### Which of the crystals of space group C2/m has the volume per atom we want

I looked for a crystal with a volume per atom of 10.01 Å³, within 0.10 Å³, among 8 crystals of space group C2/m, working through them one at a time with revPBE+D3 in SIESTA.

The table below lists the mean atomic mass of each candidate, which was already known.

<table>
<tr><th>candidate</th><th>mean atomic mass (u)</th></tr>
<tr><td>Na2CO3</td><td>17.66</td></tr>
<tr><td>Al2O3</td><td>20.39</td></tr>
<tr><td>BiI</td><td>167.94</td></tr>
<tr><td>AlGaO3</td><td>28.94</td></tr>
<tr><td>In4GeO8</td><td>50.76</td></tr>
<tr><td>Ga4GeO8</td><td>36.89</td></tr>
<tr><td>Ga2O3</td><td>37.49</td></tr>
<tr><td>Al4GeO8</td><td>23.73</td></tr>
</table>

Since earlier results for crystals of space group C2/m show that a higher mean atomic mass mostly comes with a larger volume per atom, I let this guide the choice.

For BiI, the first one I calculated, the result was 41.49 Å³.

Being too high, the result pointed to a crystal with a lower mean atomic mass. That was Al4GeO8, at 23.73 u, with a result of 10.08 Å³.

That matches 10.01 Å³, so this crystal is the one the search was after.